The aim is to find the biaxial strain in the (0001) plane at which Al5As3P2 (R3m) has a strain normal to the plane of 0.54 % within 0.05 %, using PBE+D3(BJ) calculations in CP2K 2026.2. Runs are available only at -1, -0.5, +0.5 and +1 %.

The search starts at −0.5 %, where the value is 0.26 %.

Because a crystal that is stretched in a plane usually gets thinner across it, a value that is too low calls for a move toward −1 %. That run gives 0.52 %. The value falls inside the tolerance, and the search ends here.